This section seeks the biaxial strain in the (0001) plane for which YGaN2 (P3m1) attains a mean nearest-neighbour distance of 2.0280 Å, allowing a deviation of 0.0006 Å. The mean nearest-neighbour distance is calculated with SevenNet-l3i5 using SevenNet. Runs were possible at -3, -2, -1 and 0 % only, and the discussion below is confined to these settings.

The search begins at 0 %, where the result is 2.0404 Å. At -2 %, the calculation gives 2.0321 Å. This setting was selected because the preceding value was too high and because stretching a crystal usually moves its atoms apart. From the last two runs, a linear estimate gives about -3.0 %. Of the available settings, -3 % lies closest, and it yields 2.0280 Å. As this value is within the tolerance of the target, the search is concluded, having required three runs in total.